### Target mean nearest-neighbour distance of Ba2ZrTiO6 (Fm-3m): determination of the required pressure

At which pressure does the mean nearest-neighbour distance of Ba2ZrTiO6 (Fm-3m) come to 2.157 Å, within 0.004 Å? This is answered by PBE calculations carried out in VASP. Calculations can be carried out only at 0, 5, 10 and 20 GPa.

Starting at 0 GPa, the result is 2.197 Å.

It is known that pressure usually brings the atoms closer together. With the current value too high, 10 GPa was therefore chosen next, and 2.155 Å was obtained. This is within the tolerance, and the search ends.